# Crystals that contain iron: locating a crystal with a prescribed band gap on the k-point mesh

Among 8 crystals that contain iron, the aim was to find one with a band gap on the k-point mesh of 2.58 eV within 0.10 eV. The band gap on the k-point mesh was calculated for one candidate at a time with PBE+U in VASP 6.6.1. Zero stands for any gap under 0.1 eV.

For each candidate, the formation energy was already available from earlier calculations and is listed here.

```json
[
  {"candidate": "CaAl2Fe2O7", "structure": "R-3c", "formation energy (eV/atom)": -2.485},
  {"candidate": "CsFeNiF6", "structure": "Imma", "formation energy (eV/atom)": -2.712},
  {"candidate": "Fe2Pd3PtO8", "structure": "P-1", "formation energy (eV/atom)": -0.997},
  {"candidate": "FeCuGe2O6", "structure": "C222", "formation energy (eV/atom)": -1.670},
  {"candidate": "Tl3FeF6", "structure": "Fm-3m", "formation energy (eV/atom)": -2.296},
  {"candidate": "YNb2FeO8", "structure": "P2/c", "formation energy (eV/atom)": -2.991},
  {"candidate": "Sr2YFe3O8", "structure": "P4/mmm", "formation energy (eV/atom)": -2.589},
  {"candidate": "GdFe8AsP4", "structure": "Pmmn", "formation energy (eV/atom)": -0.553}
]
```

Candidates were selected using the trend found earlier for crystals that contain iron: a higher formation energy mostly came with a smaller band gap on the k-point mesh.

The initial candidate, Sr2YFe3O8, gave a band gap on the k-point mesh of 1.53 eV. The value was below the target. A crystal with a lower formation energy, YNb2FeO8 at -2.991 eV/atom, was calculated next and yielded 2.55 eV. With this result, the crystal that was looked for had been found.